Tuning the mean nearest-neighbour distance of NiSi (Pnma) by thickness of a film with (001) faces

Search over thickness of a film with (001) faces for NiSi (Pnma). Target mean nearest-neighbour distance: 2.2830 Å within 0.0006 Å. Each run is a PBE calculation in VASP. The available settings are 5.6, 8.4, 11.2 and 14.1 Å. No others can be run.

Starting point: 5.6 Å. Result: 2.2554 Å.

An extreme setting was used for the first run. The value it gave was too low. The search can only move one way from there. 11.2 Å came next. It gave 2.2844 Å.

The target lies between the results at 5.6 Å and 11.2 Å. The next run is at 8.4 Å, between the two. It gives 2.2829 Å.

This is within the tolerance. The search ends here.